Which of 12 crystals of three elements has a longitudinal speed of sound of 2.992 km/s, within 0.200 km/s? Candidates are calculated one at a time with PBEsol in GPAW.

For each candidate, the volume per atom has been calculated before. These values are summarised in the table that follows.

```
candidate                  volume per atom (Å³)
NaGaS2 (I4/mcm)                           19.70
Lu3TlC (Pm-3m)                            20.91
CuInS2 (P-4m2)                            20.82
LiAlSn (half-Heusler)                     21.72
ZnSiO3 (R-3c)                             10.60
Al3BP4 (P-43m)                            18.04
AlNO4 (P2_1)                              11.10
YAlO3 (cubic perovskite)                   9.99
KPO3 (R3m)                                17.08
CrAlMo (I4mm)                             13.79
HgCdTe2 (P-4m2)                           34.21
CsCdF3 (cubic perovskite)                 17.71
```

Earlier results are available for crystals of three elements. They show that the longitudinal speed of sound mostly falls as the volume per atom rises, so a larger volume per atom points to a lower longitudinal speed of sound. This guides the selection.

The first calculation, for AlNO4, gives 5.449 km/s. The result is above the target. A larger volume per atom is chosen next: NaGaS2, with 19.70 Å³, which gives 4.286 km/s. Too high a result calls for a larger volume per atom. The candidate LiAlSn, at 21.72 Å³, gives 4.862 km/s. LiAlSn does not follow the rule of thumb, as its result moved away from the target. Other factors besides the volume per atom play a role. Since the value is too high, HgCdTe2 is taken next for its larger volume per atom of 34.21 Å³. The result is 2.973 km/s. This crystal is the one that was sought. Its value matches the target of 2.992 km/s within the tolerance.